The question is at which share of Br replaced by I the transverse speed of sound of CuBr (zinc blende) reaches 1.570 km/s, within 0.008 km/s. Calculations with PBEsol in VASP 6.6.1 answer it. Runs are possible only at the following settings: 0, 25, 50, 75 and 100 %.

Run 1: 75 %. Result: 1.603 km/s. This is above the target. A second point is needed to see the trend. It is taken at 50 % and gives 1.595 km/s. The target is still ahead in the same direction. The run at 25 % gives 1.568 km/s. This value is within the tolerance around the target of 1.570 km/s. The search is complete after three runs.